We want to find the pressure at which PtSnSe2S2 (Pm) has a mean nearest-neighbour distance of 2.4549 Å, to within 0.0010 Å. The calculations are done with PBE+D3(BJ) in the unnamed code. For this question, only the settings 0, 2, 4 and 8 GPa are open to us in the runs.

Run 1 is made at 0 GPa. Result: 2.4826 Å. Known from physics: pressure usually brings the atoms closer together. With the current value too high, the search moves to 4 GPa and obtains 2.4695 Å. The last two runs, joined by a straight line, point to roughly 8.5 GPa. At 8 GPa, the nearest setting available, the result is 2.4554 Å. That is close enough to the target, and no further run is needed.